**Tuning the strain normal to the plane of LuRu3B2 (P6/mmm) by biaxial strain in the (0001) plane**

At which biaxial strain in the (0001) plane does the strain normal to the plane of LuRu3B2 (P6/mmm) reach -0.9 %, within 0.2 %? We answered this with calculations using r2SCAN in VASP. Calculations are available only at -3, -1.5, +1.5 and +3 %, so the answer is limited to these settings.

Starting at -3 %, we obtain 2.1 %. Given that a crystal that is stretched in a plane usually gets thinner across it, a value that is too high points toward -1.5 %, and the run there gave 1.0 %. The last two runs, joined by a straight line, suggest roughly +1.1 %, and the nearest setting we could use, +1.5 %, yields -1.0 %. That is close enough to the target, -0.9 %, and the search stops here after three runs.